**Which of the crystals that contain sodium has the maximum zone-centre phonon frequency without LO shift we want**

Here is how I searched the 15 crystals that contain sodium for one with a maximum zone-centre phonon frequency without LO shift of 826 cm⁻¹, to within 30 cm⁻¹. Each maximum zone-centre phonon frequency without LO shift was calculated separately with SevenNet-l3i5 in SevenNet.

Below is a table of the candidates with their mean atomic mass, known in advance.

```
candidate,structure,mean atomic mass (u)
NaLiO2,P6_3/mmc,15.48
KNaMgF4,I4mm,23.20
NaGaSO,P3m1,35.19
Na3CaYSe4,P-43m,57.09
Na2ZnGeO4,C2/m,31.00
Na2TaSbO6,R-3,44.47
Ba6Na2BiSbO12,R-3,63.30
NaEuZn2,P4/mmm,76.43
NaLiTa2O6,Cmmm,48.78
NaMgSb,P4/nmm,56.35
NaLaZr2O6,I-42m,44.03
Na3LiS4,P-6m2,25.52
NaTaAs2,R-3m,88.45
NaTaP2,R-3m,66.47
NaMn2InSe4,I-42m,70.45
```

Since earlier results for crystals that contain sodium show that a higher mean atomic mass mostly comes with a lower maximum zone-centre phonon frequency without LO shift, I let this guide the choice.

1. For Na3CaYSe4, the first one I calculated, the result was 241 cm⁻¹.
2. To bring the value up, the next candidate needed a lower mean atomic mass, so I took NaLiO2 (15.48 u), which gave 814 cm⁻¹.

This time the result was 814 cm⁻¹ for NaLiO2, close enough to 826 cm⁻¹, and two runs had been enough.